This section looks for a crystal among 11 crystals of the CdI2 type whose linear thermal expansion coefficient at 300 K is 5 ×10⁻⁶/K, within 1 ×10⁻⁶/K. Candidates are calculated one after another with PET-OMAD-S in UPET.

From earlier calculations, the candidates have the following values of the Debye temperature.

| candidate | elastic Debye temperature (K) |
|---|---|
| CaSi2 | 390.3 |
| PtRu2 | 432.5 |
| Ag2O | 259.4 |
| BaSi2 | 315.6 |
| Ag2F | 233.1 |
| SrGe2 | 254.4 |
| V2C | 587.3 |
| IrRu2 | 525.8 |
| Ta2C | 374.2 |
| CaGe2 | 286.6 |
| BaGe2 | 242.8 |

The choice of candidates follows a pattern seen in earlier results for crystals of the CdI2 type: a higher Debye temperature mostly comes with a smaller linear thermal expansion coefficient at 300 K. A first calculation for CaSi2 yields a linear thermal expansion coefficient at 300 K of 13 ×10⁻⁶/K. Since the value is above the target, a candidate with a higher Debye temperature is chosen: V2C, at 587.3 K. Its result is 5 ×10⁻⁶/K. This is the crystal that was looked for, so the search ends here.